## A screen of crystals that contain antimony for a target effective hole mass

Our target is an effective hole mass of 0.22 mₑ, within 0.02 mₑ, among 8 crystals that contain antimony. Candidates are calculated one at a time with PBE+D3(BJ) in VASP. Each candidate's band gap is already available from earlier calculations, and we list these values here.

| candidate | band gap (eV) |
|---|---|
| BiSbTeSe2 (P2/m) | 0.321 |
| CdSbSe3 (C2/m) | 0.428 |
| AlSb (wurtzite) | 1.019 |
| Al4Sb3As (P-43m) | 0.794 |
| Sb4TeSe3S2 (Cm) | 0.297 |
| Sb8Te5S7 (Pm) | 0.391 |
| BiSbI6 (R3) | 2.129 |
| Sb4Se3S3 (Pmc2_1) | 0.860 |

We are guided by earlier results for crystals that contain antimony, in which a larger band gap mostly came with a larger effective hole mass.

1. For Sb8Te5S7, the first candidate, we obtain 0.44 mₑ.
2. To bring the result down, we pick a crystal with a smaller band gap, namely Sb4TeSe3S2 (0.297 eV), and obtain 0.22 mₑ.

That result lies within the tolerance, which makes this crystal the one sought. The search took two runs in total.